# Finding the pressure that gives NaAuBr2 (R-3m) a chosen lattice parameter a

The aim is to find the pressure at which NaAuBr2 (R-3m) has a lattice parameter a of 4.2223 Å, within 0.0030 Å. Method: r2SCAN in GPAW. The available settings are 0, 0.5, 1 and 2 GPa, and no others can be run.

A run at 0 GPa yields 4.2519 Å. The value so far is too high. Since pressure usually shortens the lattice parameters, the next setting is 0.5 GPa. It gives 4.2370 Å. A straight line through the last two runs reaches the target at about 0.99 GPa. The nearest available setting is 1 GPa, which gives 4.2238 Å. Close enough to the target. Search finished after three runs.

The table gives every run from this text in the order it was made.

| pressure (GPa) | a (Å) |
|---|---|
| 0 | 4.2519 |
| 0.5 | 4.2370 |
| 1 | 4.2238 |